Picking a crystal by bulk modulus among crystals that contain sodium

Among 9 crystals that contain sodium, I looked for one with a bulk modulus of 191.2 GPa, give or take 5.0 GPa. Each candidate was calculated separately with MACE-MPA-0 in MACE.

The table below lists the formation energy of each candidate, as known from earlier calculations.

| candidate | structure | formation energy (eV/atom) |
|---|---|---|
| NaLaTi2O6 | P4/mmm | −3.19 |
| NaFe2S4 | P2/m | −0.54 |
| NaLi3Cu4O4 | Imm2 | −1.20 |
| Na3Tl2Ag3Se4 | Cm | −0.53 |
| Cs4NaLi3Si2O8 | P1 | −2.23 |
| Na2LaLuO4 | I-4m2 | −2.90 |
| Na5InGe2 | P2_1/m | −0.09 |
| NaTa2AgO6 | R3 | −2.49 |
| Na4MgZnSi2O8 | P1 | −2.44 |

For crystals that contain sodium, earlier results suggest that those with a higher formation energy mostly have a lower bulk modulus. That helps narrow down which candidate to try. I started with NaLi3Cu4O4, which gives 57.3 GPa. That's below the target. Next is NaLaTi2O6, whose formation energy is lower at −3.19 eV/atom, and it gives 189.2 GPa. It's within the tolerance, so this is the one. Total: two runs.